## Setting the density of CuSn (NiAs type) by variation of strain along [0001] under uniaxial stress

For CuSn (NiAs type), the strain along [0001] under uniaxial stress is varied until the density comes to 8.282 g/cm³ within 0.010 g/cm³. Method: r2SCAN+SOC, program: the unnamed code. Runs are possible only at the following settings: -4.5, -3, -1.5 and 0 %.

Starting at 0 %, a value of 8.152 g/cm³ is found. Result so far: too low. It is known that stretching a crystal usually lowers its density. Accordingly, −1.5 % was run next and gave 8.209 g/cm³. A straight line through the last two runs reaches the target at about −3.4 %. The nearest available setting, −3 %, gives 8.276 g/cm³. The value is within the tolerance, and the search was stopped here, after three runs.